For ZnIn2SnO6 (P-6m2), we search for the pressure that brings the density to 6.515 g/cm³, allowing a deviation of 0.010 g/cm³. All runs use PBE in the unnamed plane-wave code. Only the following settings are available for runs: 0, 1.5, 3 and 4.5 GPa.

At 0 GPa, the starting point, the result is 6.404 g/cm³. At this stage the value is too low. Physics helps with the next step: pressure raises the density. We therefore choose 3 GPa, which gives 6.541 g/cm³.

Since the target falls between the values at 0 GPa and 3 GPa, the next run is at 1.5 GPa, in between. The result is 6.474 g/cm³. We are left with two neighbouring settings, 1.5 GPa and 3 GPa, whose results bracket the target of 6.515 g/cm³ without either falling within the tolerance. The closer result belongs to 3 GPa: 6.541 g/cm³. A straight line through both results meets the target at about 2.4 GPa.